**Finding the strain along [1-100] under uniaxial stress that gives SiC (P6_3mc) a chosen volume per atom**

The question is which strain along [1-100] under uniaxial stress brings the volume per atom of SiC (P6_3mc) to 10.56 Å³, within 0.01 Å³. Calculations with PW91 in VASP answer it. The available settings are 0, +0.8, +1.6 and +2.4 %. No others can be run.

The first run, at +1.6 %, gives 10.62 Å³.

So far the result is too high. Since stretching a crystal usually gives it more volume, the next setting is +0.8 %. It gave 10.56 Å³. The value falls inside the tolerance. The search took two runs in all.